# Screening of crystals that contain arsenic for a chosen density of states near the Fermi level

Among 8 crystals that contain arsenic, we search for one with a density of states near the Fermi level of 0.12 states/eV per atom within 0.02 states/eV per atom. Candidates are computed one by one using r2SCAN in the unnamed code. The structures used here come from relaxations with LDA. For every candidate, mean atomic mass is known in advance:

\begin{tabular}{lr}
\hline
candidate & mean atomic mass (u) \\
\hline
CaMn2AsP (P3m1) & 51.2 \\
Ga2In2As3F3 (R3) & 65.1 \\
In4As3N (R3m) & 87.3 \\
ZrHfAs3Se (P4mm) & 95.6 \\
NiSiAs (half-Heusler) & 53.9 \\
Ta2AsP (Imm2) & 116.9 \\
Ga5AsP2N2 (R3m) & 51.3 \\
Hg2AsI (R3m) & 150.8 \\
\hline
\end{tabular}

The choice of candidates relies on a trend from earlier results for crystals that contain arsenic: a higher mean atomic mass mostly goes with a lower density of states near the Fermi level.

First in line is CaMn2AsP, with a density of states near the Fermi level of 0.55 states/eV per atom. Since the value is too high, Hg2AsI is tried next, having a higher mean atomic mass of 150.8 u. It yields 0.06 states/eV per atom. Since the value is too low, Ta2AsP is tried next, having a lower mean atomic mass of 116.9 u. It yields 0.12 states/eV per atom. Matching the target of 0.12 states/eV per atom, this crystal is the one sought, found after three runs.